Finding the pressure that gives Al8Sb4AsP3 (R3m) the wanted density

This search looks for the pressure at which the density of Al8Sb4AsP3 (R3m) equals 3.81 g/cm³, with a tolerance of 0.01 g/cm³. The calculations are done with CHGNet 0.3.0 in the chgnet package. Calculations are available only at 0, 1.5, 3 and 4.5 GPa.

Run one is made at 0 GPa and gives 3.63 g/cm³.
The value so far is too low. Since pressure raises the density, the next setting is 3 GPa. It gives 3.81 g/cm³.
This is within the tolerance, and the search ends.